Calculations with r2SCAN+D3(BJ) in the unnamed code were run to find the biaxial strain in the (010) plane that brought the mean nearest-neighbour distance of NbWMo2S8 (Imm2) to 2.406 Å within 0.001 Å. Runs were restricted to -0.5, 0, +0.5 and +1 %.

At +0.5 %, the initial run yielded 2.413 Å. The last result was too high. The next setting, 0 %, was chosen on the side indicated by the fact that stretching a crystal usually moves its atoms apart. It gave 2.409 Å. A straight-line estimate through the last two results gave roughly −0.37 %. Rounded to the nearest available setting, −0.5 %, this yielded 2.406 Å. That value lay within the tolerance, and the search was closed.